This report tracks a search: we vary the share of Al replaced by Ga for MgAl2O4 (spinel) until its Poisson's ratio reaches 0.309 within 0.001, calculating with SG4 in VASP. At present the workflow accepts just the settings 0, 25, 50, 75 and 100 %.

We begin with a run at 0 %, which gives 0.282.
Because the first run starts at the end of the available range and falls short of the target, the search continues only on the remaining side. Setting 25 % follows and yields 0.288.
The change goes the right way but does not reach the target yet. A run further on, at 50 %, gives 0.294.
We move in the right direction but fall short, so the next run is at 75 %, further on. It yields 0.302.
A straight line through the last two runs reaches the target at about 97 %. The nearest available setting is 100 %, and it gives 0.309.
This lies within the tolerance, and the search closes after five runs.